The aim is the biaxial strain in the (001) plane at which Ta6CN2 (C2/m) has a mean nearest-neighbour distance of 2.175 Å (tolerance 0.001 Å). Runs were done with r2SCAN in VASP. The setting can only take the values -2.4, -1.2, 0, +1.2 and +2.4 %.

I began at -2.4 % and got 2.165 Å. The last value is too low, and stretching a crystal usually moves its atoms apart. The next setting is therefore 0 %, with a result of 2.179 Å.

From a linear estimate the target lies at about -0.7 %, so next is -1.2 %, the closest available. It gives 2.172 Å. The target of 2.175 Å falls between the results for -1.2 % and 0 %, which are adjacent settings, and both miss it by more than the tolerance. Best available: -1.2 %, giving 2.172 Å. A straight line between the two reaches the target near -0.7 %.